At what biaxial strain in the (001) plane does the band gap of MnZnS2 (Cm) come to 1.38 eV, within 0.01 eV? This is settled by calculations with RPBE in GPAW. The crystal structures had been relaxed beforehand with PBE. Runs could be performed at -0.5, 0, +0.5 and +1 % and at no other settings.

Starting at +1 %, the result is 1.45 eV.

The first run, at the extreme end of the available settings, gives a value above the target, so only the settings on one side remain. The next is 0 %, which gives 1.38 eV. With this value inside the tolerance, no further runs are needed.